# Tuning the lattice parameter a of Li2MnN2 (P-3m1) by share of N replaced by C

We run the unnamed code with PBEsol at several values of the share of N replaced by C until the lattice parameter a of Li2MnN2 (P-3m1) lies within 0.0006 Å of 2.9855 Å. We restrict the calculations to the settings 0, 4.17, 6.25 and 12.5 %, since the setup admits no others.

Starting at 6.25 %, we find 2.9875 Å.

This is too high, and one run does not show which way to go, so we make a second run at 0 %. It gives 2.9811 Å.

Drawing a straight line through the last two results, we expect the target at about 4.3 %. The run at 4.17 %, the nearest setting, yields 2.9859 Å.

That meets the tolerance, so no further run is needed.